Selection of a crystal with a chosen density from crystals that contain oxygen

The goal is a crystal with a density of 11.975 g/cm³, within 0.200 g/cm³, from among 15 crystals that contain oxygen. Each candidate is computed separately using PBE in GPAW. For all candidates, the mean atomic mass is known in advance. The values are as follows.

| candidate | structure | mean atomic mass (u) |
|---|---|---|
| TlAuO2 | R-3m | 108.3 |
| SrNbO3 | cubic perovskite | 45.7 |
| BaZrAl2O6 | R32 | 37.9 |
| MnNiO2 | I4_1/amd | 36.4 |
| SnO2 | P3_221 | 50.2 |
| NbWO4 | I-4m2 | 56.8 |
| ZnSO4 | I-4 | 26.9 |
| NaScHf2O6 | I-42m | 52.1 |
| MgZnSnO4 | Pmc2_1 | 38.9 |
| SrBiClO2 | Cmcm | 72.8 |
| NaCoO2 | P-3m1 | 28.5 |
| TiFeO3 | R3c | 30.3 |
| ZrSi2O6 | C222 | 27.0 |
| La2TiFeO6 | Fm-3m | 47.8 |
| SrCaPt3O8 | R3m | 64.7 |

The choice is guided by earlier results for crystals that contain oxygen. In these, a higher mean atomic mass mostly accompanies a higher density.

The calculation for MnNiO2, the first candidate, yields 6.008 g/cm³. This is too low, so a crystal with a higher mean atomic mass is next: TlAuO2, with 108.3 u. It gives 11.960 g/cm³. The result matches the target of 11.975 g/cm³ within the tolerance. This crystal is the one looked for.